The target is a Fermi velocity of 5.509 ×10⁵ m/s for TiGa3 (I4/mmm), with a tolerance of 0.030 ×10⁵ m/s. The setting varied is the biaxial strain in the (001) plane. Each run uses LDA in CP2K 2026.2. Only the settings -0.5, 0, +0.5 and +1 % were available for the runs.

We begin at 0 %. The result is 5.709 ×10⁵ m/s. The result is above the target. With only one point, the direction is unknown. A run at +1 % gives 5.421 ×10⁵ m/s. The last two runs suggest, on a straight line, a setting of about +0.69 %. The closest available choice is +0.5 %, which gives 5.564 ×10⁵ m/s. The target of 5.509 ×10⁵ m/s is not reached within the tolerance by any available setting. It lies between the results of the neighbouring settings +0.5 % and +1 %. The nearer result is 5.564 ×10⁵ m/s, obtained with +0.5 %. A linear estimate places the target at about +0.69 %.